### Search over strain along [100] under uniaxial stress for a chosen volume per atom of YScIn2N4 (P2/m)

Question: at which strain along [100] under uniaxial stress does the volume per atom of YScIn2N4 (P2/m) reach 12.62 Å³, within 0.01 Å³? Answered with PBEsol calculations in GPAW 26.7.0. Only the settings -0.5, 0, +0.5 and +1 % are open for runs.

Starting at 0 %, the result is 12.58 Å³. The last result is too low, and stretching a crystal usually gives it more volume. The next run therefore uses +1 % and gives 12.64 Å³.

From a linear estimate, the target lies at about +0.67 %. Running the nearest setting, +0.5 %: 12.61 Å³. That is near enough to 12.62 Å³, so the search ends after three runs.

Runs, in the order made:

| strain (%) | volume per atom (Å³) |
|---|---|
| 0 | 12.58 |
| 1 | 12.64 |
| 0.5 | 12.61 |